This search asks which of 8 crystals that contain carbon reaches a minimum direct gap of 7.09 eV, with a tolerance of 0.20 eV. The calculations use vdW-DF-cx in VASP and treat the candidates one by one.

We can draw on earlier calculations here, since they give the mean nearest-neighbour distance of every candidate. The table that follows summarizes them.

```
candidate,mean nearest-neighbour distance (Å)
HfC (zinc blende),2.1687
NaZnCO3F (P-6m2),1.6378
CO2 (P4_2/mnm),1.1756
GeSiC2 (P-4m2),1.9245
HfTiSi2C4 (P3m1),1.9518
SnC (zinc blende),2.1861
SiC (zinc blende),1.8917
TiC (zinc blende),2.0351
```

For crystals that contain carbon, earlier results suggest that a larger mean nearest-neighbour distance usually goes together with a smaller minimum direct gap. This gives us a useful hint about which candidate to try next.

For NaZnCO3F, the first candidate, the result is 2.00 eV. The result is too low. Following our rule, we turn to CO2, which has a smaller mean nearest-neighbour distance of 1.1756 Å, and obtain 6.98 eV. CO2 meets the target with 6.98 eV, so the search ends after two runs.